Matching a desired band gap within a set of crystals that contain zinc

We look for a crystal among 13 crystals that contain zinc whose band gap is 4.05 eV, to within 0.10 eV. Each candidate is calculated in turn with mBJ, using VASP. The geometries were taken from an earlier relaxation with PBE. The following table lists the candidates together with their known mean atomic mass.

| candidate | mean atomic mass (u) |
|---|---|
| ZnCdHgSe3 (P3m1) | 103 |
| Zn5TeSe2S2 (I-4m2) | 68 |
| ZnAg2O2 (P2_1/c) | 63 |
| Zn2SO4 (P2/c) | 32 |
| ZnHgTeSe (Pmm2) | 118 |
| Zn6Te2SeS3 (P3m1) | 69 |
| Sr2ZnWO6 (P2_1/c) | 52 |
| Mg3Zn4CdTe8 (Pm) | 92 |
| ZnCdO2 (R3m) | 52 |
| Li2ZnO2 (P2_1/c) | 22 |
| MgZn3O4 (Pmn2_1) | 36 |
| BaZnNF (P4/nmm) | 59 |
| Zn2TeS (P6_3mc) | 73 |

For crystals that contain zinc, previous results indicate that the band gap is mostly smaller where the mean atomic mass is higher. This trend is used to choose candidates. We start with ZnHgTeSe, which gives 0.73 eV. This is too low, so a crystal with a lower mean atomic mass is next: MgZn3O4, whose mean atomic mass is 36 u. It gives 2.94 eV. The result lies below the target. We therefore move to a lower mean atomic mass and calculate Li2ZnO2 (22 u), which yields 4.04 eV. This is the crystal that was looked for, so the search ends here.